# Finding the strain along [1-100] under uniaxial stress that gives In2TlP3 (P3m1) a chosen density

The question here is at which strain along [1-100] under uniaxial stress the density of In2TlP3 (P3m1) reaches 5.280 g/cm³, within 0.007 g/cm³. We answer it with calculations using SevenNet-l3i5 in SevenNet. Results can be looked up for the settings 0, +1.5, +3 and +4.5 %, but not for any intermediate setting.

A first calculation at +1.5 % yields 5.378 g/cm³. Given that the value is too high and that stretching a crystal usually lowers its density, the appropriate next setting is +3 %. It yields 5.331 g/cm³.

A straight line through the two latest points meets the target at roughly +4.6 %, so the next run is at the nearest available setting, +4.5 %. It yields 5.283 g/cm³. The result lies within the tolerance, and no further runs are needed.